### Si3GeO8 (Cmmm): biaxial strain in the (010) plane required for a given maximum zone-centre phonon frequency without LO shift

We look for the biaxial strain in the (010) plane at which Si3GeO8 (Cmmm) has a maximum zone-centre phonon frequency without LO shift of 951.9 cm⁻¹, within 5.0 cm⁻¹. The runs use PBE in the unnamed code. The calculations are restricted to the settings -3, -1.5, 0, +1.5 and +3 %.

The first run, at 0 %, gives 876.5 cm⁻¹. The value is too low, and the direction is not yet known. A second run at +3 % gives 842.8 cm⁻¹. Since the last step increased the distance to the target, -1.5 % is tried next. The result is 907.8 cm⁻¹. A line through the last two points meets the target at about -4.6 %. The run at -3 %, the nearest setting, yields 948.6 cm⁻¹. With 948.6 cm⁻¹ at -3 %, the condition is fulfilled after four runs.